This section searches for the isotropic strain that gives BN (wurtzite) a pressure of 44.19 GPa, with a tolerance of 2.00 GPa. All runs use LDA, as implemented in the unnamed plane-wave code. The available settings are limited to -3, -2.4, -1.8, -1.2 and -0.6 %.

A first calculation at -1.8 % gives 24.18 GPa. The value so far is too low. Since compressing the lattice raises the pressure, the next setting is -2.4 %, which gives 33.44 GPa. A straight line through the last two runs reaches the target at about -3.10 %. The nearest available setting is -3 %, which gives 43.35 GPa. The target value 44.19 GPa is reached within the tolerance, which ends the search.